Our aim is to tune the pressure until the density of CoPtO2 (R-3m) equals 12.16 g/cm³ within 0.03 g/cm³, with every step computed using r2SCAN in VASP. For this question we are restricted to runs at 0, 5, 10 and 15 GPa.

The search opens with a run at 10 GPa, and the result is 11.97 g/cm³.

The result up to this point is too low. It is known that pressure raises the density, so the setting has to be shifted accordingly, and with 15 GPa the calculation gives 12.17 g/cm³.

The result is close enough to the target value of 12.16 g/cm³ to fall within the tolerance, and the search is complete after two runs.

If we interpolate between the calculated points, the value of exactly 12.16 g/cm³ corresponds to roughly 14.75 GPa.